**Controlling the mean nearest-neighbour distance of NaZnHBr2 (Pmmm) by pressure**

The question is at which pressure the mean nearest-neighbour distance of NaZnHBr2 (Pmmm) reaches 2.2490 Å, within 0.0080 Å. Calculations with PBEsol in VASP 6.6.1 answer it. Calculations are available only at 0, 5, 10 and 15 GPa, so the answer must be chosen from these settings.

Starting at 15 GPa gives 2.2348 Å.

Because pressure usually brings the atoms closer together, a value that is too low calls for a move to 10 GPa. That setting gives 2.2742 Å. With 2.2490 Å lying between the results for the adjacent settings 10 GPa and 15 GPa, and neither result within the tolerance, no setting qualifies. The result for 15 GPa, 2.2348 Å, is the closest. Linear interpolation suggests about 13.2 GPa as the setting that would reach the target.